Here the biaxial strain in the (010) plane is varied until the calculated strain normal to the plane of Co2MoB4 (Immm) lies within 0.2 % of -1.0 %. All runs use PET-MAD-S 1.6 in UPET. The available settings are -3, -1.5, +1.5 and +3 %, and runs at any other setting are not possible.

At -3 %, the starting point, the result is 2.3 %.
It is known that a crystal that is stretched in a plane usually gets thinner across it. With the value so far too high, the workflow continues on the side this indicates and calculates -1.5 %, which yields 1.1 %.
A linear estimate based on the last two runs gives about +1.1 %, and the run at the nearest available setting, +1.5 %, results in -1.0 %.
This result lies within the tolerance around the target of -1.0 %, so the search stops here after three runs.